### Finding the strain along [0001] under uniaxial stress that gives Hf3Si3N8 (R3) a chosen volume per atom

Using PET-MAD-S 1.6+D3(BJ) in UPET 0.3.1, we look for the strain along [0001] under uniaxial stress that brings the volume per atom of Hf3Si3N8 (R3) to 11.45 Å³, within 0.01 Å³. The runs can only be made at the following settings: 0, +0.75, +1.5 and +2.25 %.

The search begins with a run at 0 %, which gives 11.43 Å³. To correct a value that is too low, we use the fact that stretching a crystal usually gives it more volume. This leads to +0.75 %, and the run gives 11.48 Å³. The target 11.45 Å³ lies between the results for 0 % and +0.75 %, which are neighbouring settings, but neither result is within the tolerance. The closest is 0 %, with 11.43 Å³. A straight line between the two results reaches the target at about +0.30 %.